Which of 12 crystals of space group P6_3/mmc that contain carbon has a mean nearest-neighbour distance of 2.28 Å, within a tolerance of 0.01 Å? To answer this, the mean nearest-neighbour distance of individual candidates is calculated in turn with r2SCAN in VASP.

The table below gives the mean atomic mass of the candidates, known before the search begins.

```
candidate,mean atomic mass (u)
LiBC,10
Nb4AlC3,54
Nb2PC,57
ScAl3C3,23
LiGaC,30
LiInC,45
Nb2AsC,68
V2GeC,47
LiAlC,15
Hf2SnC,122
Ta2Al3C4,55
Ti3SiC2,33
```

Earlier results for crystals of space group P6_3/mmc that contain carbon show that those with a higher mean atomic mass mostly also have a larger mean nearest-neighbour distance. This tendency guides the choice of candidates here. The calculation for V2GeC, taken first, gives 2.18 Å. This value is too low, so a crystal with a higher mean atomic mass is considered next: Nb2AsC, whose mean atomic mass is 68 u. It gives 2.34 Å. The straight line defined by the last two results reaches the target at a mean atomic mass of approximately 60 u. The next calculation is therefore made for Nb2PC, whose mean atomic mass of 57 u is closest, and gives 2.32 Å. This value is too high, so a crystal with a lower mean atomic mass is considered next: Nb4AlC3, whose mean atomic mass is 54 u. It gives 2.28 Å. The result matches the target of 2.28 Å within the tolerance, so this crystal is identified as the one sought.